A series of PBE calculations with Quantum ESPRESSO was used to identify the biaxial strain in the (11-20) plane at which the volume per atom of Al2Ga3InP3N3 (P31m) comes to 16.571 Å³, within 0.050 Å³. Calculations are available only at the following settings: -1.5, 0, +1.5 and +3 %.

An initial calculation at 0 % yields 16.294 Å³.

Because stretching a crystal usually gives it more volume, a value that is too low indicates on which side the target lies. The next run was therefore made at +1.5 % and yielded 16.582 Å³.

This agrees with the target of 16.571 Å³ within the tolerance, and the search ends after two runs.

Interpolated between the runs, exactly 16.571 Å³ would be attained at roughly +1.44 %.